The question is at which biaxial strain in the (11-20) plane the density of GeTe (R3m) reaches 6.347 g/cm³, within 0.020 g/cm³. I answer it with PBEsol calculations in VASP. Keep in mind that the setup allows -1.6, -0.8, 0, +0.8 and +1.6 % and nothing else.

At +1.6 %, the first run comes out at 6.185 g/cm³. So far the value comes out too low. I choose +0.8 % next because stretching a crystal usually lowers its density, and it gives 6.261 g/cm³.

A straight line through the last two runs reaches the target at about -0.11 %. The nearest setting available is 0 %, and it gives 6.338 g/cm³. The run at 0 % gives 6.338 g/cm³, close enough to 6.347 g/cm³. I need three runs to get there.